Find the biaxial strain in the (001) plane for which the mean nearest-neighbour distance of LiZnAs (half-Heusler) is 2.4934 Å, to within 0.0020 Å. The mean nearest-neighbour distance comes from LDA calculations in GPAW. The available settings are -3, -2, -1 and 0 %. There are no runs at any other setting.

First run, at -1 %: 2.5029 Å. The value so far is too high. Since stretching a crystal usually moves its atoms apart, the next setting to try is -3 %, on the side that this points to. It gives 2.4819 Å. On a straight line through the last two results, the target sits at about -1.9 %. At -2 %, the nearest setting, we get 2.4922 Å. Inside the tolerance. The search finishes after three runs.